Lanthanum-doped crystals screened for change in volume per atom

Among 15 lanthanum-doped crystals, I searched for one with a change in volume per atom of 4.279 %, within 0.200 %. The calculations used PBEsol in VASP 6.6.1, one candidate per run. Each candidate's distance to the site's neighbours is known from earlier calculations, as follows:

| candidate | crystal structure | defect | mean distance to neighbours (Å) |
|---|---|---|---|
| ZrHfO4 | Pban | La-doped, cell of 24 atoms | 2.4156 |
| MgZn2O3 | P3m1 | La-doped, cell of 36 atoms | 2.2880 |
| YTaBe2Si2 | P-3m1 | La-doped, cell of 24 atoms | 3.0080 |
| HfO2 | P4_2/nmc | La-doped, +0.5% biaxial strain in the (001) plane, cell of 24 atoms | 2.3684 |
| HfSiC2 | P3m1 | La-doped, cell of 48 atoms | 2.3320 |
| YSb | zinc blende | La-doped, cell of 32 atoms | 3.1117 |
| Ti3AlC | Pm-3m | La-doped, cell of 40 atoms | 2.3312 |
| Hf3TiO8 | I-42m | La-doped, cell of 24 atoms | 2.3498 |
| YAlO3 | Imma | La-doped, cell of 40 atoms | 2.4180 |
| Y2CoAgBi2 | R3m | La-doped, cell of 24 atoms | 2.5415 |
| GdBi2IO4 | P4/mmm | La-doped, cell of 32 atoms | 2.4761 |
| NaCu2 | cubic Laves | La-doped, cell of 24 atoms | 3.0501 |
| SrH2 | Pnma | La-doped, cell of 24 atoms | 2.4605 |
| ZrHf2SnO8 | Pmmm | La-doped, cell of 24 atoms | 2.2976 |
| Sr2ZrHfO6 | I4/m | La-doped, cell of 30 atoms | 2.6794 |

The choice was guided by earlier results for lanthanum-doped crystals. In those, a larger distance to the site's neighbours mostly came with a smaller change in volume per atom.

La-doped HfSiC2 came first. Its change in volume per atom is 1.537 %. The value is too low. Next came La-doped MgZn2O3, with a smaller distance to the site's neighbours of 2.2880 Å. That gives 4.323 %. That settles it, after two runs in total.